**KHS (Pmc2_1): median optical transition energy controlled by share of K replaced by Na**

Target: a median optical transition energy of 10.569 eV ± 0.040 eV for KHS (Pmc2_1). Setting varied: share of K replaced by Na. Method: PBEsol (shifted to the evGW0@r2SCAN gap), run in VASP. Only the settings 0, 25, 75 and 100 % are available for runs.

The search starts at 0 %, which gives 11.582 eV. With the first run at the edge of the range already too high, the remaining candidates all lie on one side. The next is 25 %, with 11.175 eV. The last two runs give a linear estimate of about 62 %. At 75 %, the nearest available setting, the result is 10.660 eV. Since the last step fell short, the search goes on to 100 %, which gives 10.549 eV. That is within the tolerance. The search stops here, after four runs. Interpolation between the runs puts exactly 10.569 eV at about 95.5 %.

Every run made so far is collected below, earliest first.

| share replaced (%) | median optical transition energy (eV) |
|---|---|
| 0 | 11.582 |
| 25 | 11.175 |
| 75 | 10.660 |
| 100 | 10.549 |